**The substitution energy across zinc-doped crystals and the search for a desired value**

The question is which of 13 zinc-doped crystals has a substitution energy of -1.3 eV, to within 0.2 eV. The substitution energy is calculated for one candidate at a time with MACE at the MACE-MPA-0 level.

The distance to the site's neighbours of every candidate is already known from previous calculations. The values are as follows.

```
candidate   crystal structure                      defect  mean distance to neighbours (Å)
Al5Mo                  P6_322  Zn-doped, cell of 36 atoms                           2.7657
Sc2Al2InN5                R3m  Zn-doped, cell of 40 atoms                           2.2112
AlIn5Sb6                   Cm  Zn-doped, cell of 24 atoms                           2.6935
Pd                        fcc  Zn-doped, cell of 27 atoms                           2.7694
LiNbO3                    R3c  Zn-doped, cell of 40 atoms                           2.0638
LiAl4Cu3O8                 C2  Zn-doped, cell of 32 atoms                           2.0224
CaLaAlO4                 I4mm  Zn-doped, cell of 35 atoms                           1.9991
AlCu                     C2/m  Zn-doped, cell of 30 atoms                           2.6334
CdAs2                  I4_122  Zn-doped, cell of 24 atoms                           2.6322
GaInAsP                  P3m1  Zn-doped, cell of 36 atoms                           2.5048
Nb2AlC               P6_3/mmc  Zn-doped, cell of 32 atoms                           3.0119
Fe2As                  P4/nmm  Zn-doped, cell of 24 atoms                           2.5817
CdSiAs2                 I-42d  Zn-doped, cell of 32 atoms                           2.5328
```

The choice is guided by earlier results for zinc-doped crystals, in which the substitution energy is mostly lower where the distance to the site's neighbours is larger.

1. The first candidate is Zn-doped Fe2As, whose substitution energy comes out at 0.7 eV.
2. To lower the result, a candidate with a larger distance to the site's neighbours is needed, and Zn-doped Pd (2.7694 Å) is calculated next, giving -1.4 eV.

As the value lies within the tolerance of the target, this crystal is the one sought, found after two runs.